Here I determine the strain along [100] under uniaxial stress at which Ti2SiGe (P2/m) reaches a density of 5.53 g/cm³, within 0.01 g/cm³, by calculation with PBEsol in VASP. The settings available to me are -3.6, -2.4, -1.2 and 0 %, and nothing in between.

Starting at 0 %, I get 5.50 g/cm³. So far the value is too low. From physics, stretching a crystal usually lowers its density. I therefore continue with -1.2 %, and the result is 5.53 g/cm³. I am now within the tolerance of the target and stop after two runs.